Using UPET with PET-OMat-S+D3(BJ), we searched for the biaxial strain in the (001) plane that brought the mean nearest-neighbour distance of Ba2BiSbO6 (Fm-3m) to 2.252 Å, within a tolerance of 0.001 Å. Only the settings -1.2, 0, +1.2 and +2.4 % were available for the calculations.

The first run, at +2.4 %, gave 2.258 Å. The value obtained so far was too high. Since stretching a crystal usually moves its atoms apart, the search moved to 0 %, which gave 2.248 Å.

A linear estimate from the last two runs placed the target near +1.0 %. The run at +1.2 %, the closest available setting, yielded 2.253 Å. The result was accordingly accepted as matching the target of 2.252 Å, and the search was stopped.